Target: a uniaxial stress of -10.3 GPa for MoN (P6_3mc), within 2.0 GPa. The setting varied is strain along [0001] under uniaxial stress, and each run uses PBEsol in SIESTA. No settings other than -3, -1.5, +1.5 and +3 % are available for calculation.

A first run at +3 % yields 18.3 GPa.
Current value: too high. As more stretching needs more tensile stress, the search turns to +1.5 %, which returns 9.4 GPa.
Drawing a straight line through the last two results gives about -1.8 %, so the next run is at -1.5 %, the nearest setting. It gives -9.7 GPa.
The result is close enough to the target, and no further runs are needed.

The table below gives every run, in chronological order.

| strain (%) | uniaxial stress (GPa) |
|---|---|
| 3 | 18.3 |
| 1.5 | 9.4 |
| -1.5 | -9.7 |